AlCuAgPt (Pmmm): finding the strain along [001] under uniaxial stress that gives a chosen Fermi velocity

This section determines the strain along [001] under uniaxial stress at which AlCuAgPt (Pmmm) attains a Fermi velocity of 7.19 ×10⁵ m/s, with a tolerance of 0.01 ×10⁵ m/s. All runs use PBEsol in SIESTA. Before these calculations, the structures were relaxed with PBE. Runs are possible at 0, +1.2, +2.4 and +3.6 % and at no other setting.

The search starts at +1.2 %, where the value is 7.17 ×10⁵ m/s. The first result is too low. A second run at 0 % is needed to see the trend, and it gives 7.08 ×10⁵ m/s.

The value moved away from the target. We therefore turn to +2.4 %, on the other side, which yields 7.19 ×10⁵ m/s. This lies within the tolerance. The search ends here.